# Crystals of three elements: looking for a chosen minimum direct gap

We look for a crystal with a minimum direct gap of 2.739 eV, give or take 0.090 eV, among 16 crystals of three elements. The minimum direct gap is computed for one candidate after another, with SCAN in GPAW. All calculations start from structures relaxed with r2SCAN+D3(BJ). Below is the mean atomic mass for all candidates, known before the search starts.

```
candidate  structure  mean atomic mass (u)
ScInTe3         P3m1                   109
Sn3Se2S4         P-1                    71
W4Se7S            Cm                   110
Ga2TeS           R3m                    75
Ga3InSe4        P3m1                    80
GaIn3Te4          Pm                   116
Ge2CO2         I-4m2                    38
MgH2O2         P-3m1                    12
GaIn3Se4          Pm                    91
Ga3InTe4        P3m1                   104
Zr3Se4S2       P-3m1                    73
InB5N6         P-62m                    21
Al2SeS            Cm                    41
Ga2TeSe       P6_3mc                    87
Hf3Se5S           R3                   107
ScInS3          P3m1                    51
```

In earlier results for crystals of three elements, the ones whose mean atomic mass is higher mostly have a minimum direct gap that is smaller, so the mean atomic mass is a useful guide here. The search begins with GaIn3Te4. Its minimum direct gap is 0.436 eV. That is too low, so a crystal with a lower mean atomic mass is next: ScInS3, whose mean atomic mass is 51 u. It gives 1.978 eV. A straight line through the last two results puts the target at a mean atomic mass of about 19 u. Of the candidates left, InB5N6 comes nearest (21 u), and it gives 2.778 eV. This is the crystal we were looking for, so the search stops here.